Finding the strain along [100] under uniaxial stress that gives Si2N2O (Cmc2_1) a target transverse strain

At which strain along [100] under uniaxial stress does the transverse strain of Si2N2O (Cmc2_1) come to 0.380 %, within 0.040 %? Calculations with LDA in VASP answer the question. For this question, the data set offers runs at -2, -1, +1 and +2 % and nowhere else.

The first run, at +1 %, gives -0.227 %. So far the result is too low. Because a crystal that is stretched in one direction usually shrinks across it, the next run uses -1 % and obtains 0.213 %. A linear estimate from the last two runs puts the target near -1.8 %. We run at -2 %, the closest setting available, and obtain 0.405 %. With this result inside the tolerance, the search is complete.